### Target mean nearest-neighbour distance for YScAlN3 (P3m1): scan of biaxial strain in the (10-10) plane

At which biaxial strain in the (10-10) plane does the mean nearest-neighbour distance of YScAlN3 (P3m1) reach 2.1997 Å within 0.0030 Å? Determined by calculations with PBEsol in Quantum ESPRESSO 7.5. Of all settings, only -2.4, -1.6, -0.8 and 0 % can be used for runs.

At −1.6 % the value is 2.1763 Å. The result is too low, and stretching a crystal usually moves its atoms apart. The search therefore continues with −0.8 %, giving 2.1928 Å.

Still short of the target after a step the right way. At 0 %, further on, the result is 2.2095 Å. Between −0.8 % and 0 % the result passes 2.1997 Å, but neither setting is close enough. Best available: −0.8 %, 2.1928 Å. Estimated crossing by linear interpolation: about −0.47 %.